We search for the strain along [010] under uniaxial stress that brings the volume per atom of Co3Ni3Sn4TeS3 (Cm) to 16.86 Å³, within 0.01 Å³, using PBE calculations in SIESTA. Results can be obtained for -2.4, -1.6, -0.8 and 0 %, but not for intermediate or other settings.

The run at -2.4 % comes first and gives 16.75 Å³.

The current value is too low, and stretching a crystal usually gives it more volume. The search therefore moves to -0.8 %, which yields 16.85 Å³.

With the target of 16.86 Å³ met within tolerance, no further run is needed. The search took two runs.